Calculations with PET-OMat-S in UPET 0.3.1 were run one candidate at a time to find which of 14 crystals of four elements had an elastic constant C11 of 134 GPa, within 9 GPa. The table below gives the mean nearest-neighbour distance for each candidate, taken from calculations made earlier.

\begin{tabular}{lrr}
\hline
candidate & structure & mean nearest-neighbour distance (Å) \\
\hline
ZnCdHg2S4 & P3m1 & 2.50 \\
CdGe2SnP4 & I-4 & 2.45 \\
LaCeFe2Ge2 & P4mm & 2.60 \\
Mn3Co3Ni2N2 & P-4m2 & 2.01 \\
Co2Pd2RuSi5 & P4mm & 2.49 \\
Ta2W3MoN6 & P3m1 & 1.99 \\
Nb3Co2NiSi3 & P3m1 & 2.39 \\
Ta2MoCN2 & P-6m2 & 2.21 \\
Co5Ni3SiGe3 & P3m1 & 2.36 \\
Ba2Pd4As3P & P4mm & 2.71 \\
SrMnBiAs & I4/mmm & 2.93 \\
Ti4ZnSiC2 & P-6m2 & 2.28 \\
Mn2GaAgSe4 & I-42m & 2.51 \\
KVCuN2 & P-4m2 & 2.16 \\
\hline
\end{tabular}

Earlier results for crystals of four elements showed that those with a larger mean nearest-neighbour distance mostly had a lower elastic constant C11, and this guided the choice of candidates.

The calculation for the first candidate, SrMnBiAs, gave 58 GPa.

With the result too low, we chose Ba2Pd4As3P, whose mean nearest-neighbour distance of 2.71 Å was smaller. Its calculation gave 124 GPa.

A linear estimate from the last two results placed the target near a mean nearest-neighbour distance of 2.68 Å. The closest remaining candidate was LaCeFe2Ge2 (2.60 Å), which gave 140 GPa.

That result matched 134 GPa within the tolerance, so the search stopped after three runs.